# A wanted band gap for GaInF6 (R-3) by adjusting the thickness of a film with (11-20) faces

Calculations with r2SCAN+D3(BJ)-ATM in the unnamed code are used to find the thickness of a film with (11-20) faces at which the band gap of GaInF6 (R-3) equals 4.33 eV within 0.03 eV. The choice is limited to 5.2, 7.8, 10.3 and 12.9 Å, since calculations are possible at these settings and at no others.

The search begins at 10.3 Å, with a result of 4.22 eV. Since the result is too low and a single run says nothing about direction, 5.2 Å is tried next. The result is 4.67 eV. With the target between the results at 5.2 Å and 10.3 Å, the run at 7.8 Å follows and gives 4.31 eV. Since the result is within the tolerance, the search ends.